To see where the density of BiSbTe2Se (Cm) comes to 6.86 g/cm³ within 0.01 g/cm³, I varied the biaxial strain in the (001) plane and calculated each case with PET-MAD-S 1.6+D3(BJ) in UPET. Any run I do has to be at one of -2, -1, 0, +1 and +2 %, as no other settings are possible.

My first run, at 0 %, gave 6.93 g/cm³. The last result was too high, and since stretching a crystal usually lowers its density, +1 % was the sensible next setting. That run gave 6.86 g/cm³. Close enough to the target, so I stopped here.